Finding a wanted bulk modulus among crystals with the cubic perovskite structure

The task is to find which of 9 crystals with the cubic perovskite structure has a bulk modulus of 49.43 GPa, within 5.00 GPa. The bulk modulus is calculated for one candidate at a time, with PET-OMat-S in UPET.

For each candidate, the volume per atom is known from previous calculations. The table collects these values.

| candidate | volume per atom (Å³) |
|---|---|
| CaRuO3 | 12.0 |
| SrRuO3 | 12.5 |
| BaNbO3 | 14.3 |
| CsCaF3 | 19.2 |
| RbCuF3 | 14.2 |
| BaRuO3 | 13.3 |
| CsPbI3 | 52.3 |
| TaAgO3 | 12.8 |
| PrFeS3 | 18.9 |

The candidates are crystals with the cubic perovskite structure. For such crystals with the cubic perovskite structure, earlier results link a larger volume per atom with a lower bulk modulus in most cases. The choice relies on this link.

The search starts with TaAgO3. The result is 202.24 GPa.

The result is too high. Next comes CsPbI3, with a larger volume per atom of 52.3 Å³. Its value is 15.06 GPa.

The value falls short. A smaller volume per atom should help. CsCaF3 has 19.2 Å³ and gives 47.02 GPa.

It matches the target of 49.43 GPa. The search stops after three runs.